Among 11 crystals that contain arsenic, we look for one with a minimum direct gap of 0.78 eV within 0.06 eV. PBEsol calculations in Quantum ESPRESSO handle one candidate after the other. A prior relaxation with PBE provides the crystal structures for these calculations. The mean atomic mass is available in advance for every candidate and appears in the table below.

| candidate | structure | mean atomic mass (u) |
|---|---|---|
| Hg2As3I | C2/c | 125.5 |
| AlGa2As3 | Imm2 | 65.2 |
| CaZnAsI | Pmm2 | 76.8 |
| Al5Ga2As5P2 | R3m | 50.8 |
| Al5As3P2 | R3m | 42.2 |
| Al8As7P | Pm | 48.2 |
| AlGa4As5 | Cm | 68.0 |
| SiSbAsO7 | P6_3 | 33.7 |
| Al2GaAs3 | P3m1 | 58.1 |
| RuOsAs4 | P2/m | 98.5 |
| CaZn2As2 | P-3m1 | 64.1 |

Earlier results for crystals that contain arsenic show that those with a higher mean atomic mass mostly have a smaller minimum direct gap. This guides the choice among the candidates. The first candidate is Al5As3P2, with a minimum direct gap of 1.94 eV. That is too high, so the next candidate has a higher mean atomic mass: RuOsAs4, at 98.5 u. It gives 0.74 eV. After two runs, RuOsAs4 reaches 0.74 eV, within the tolerance.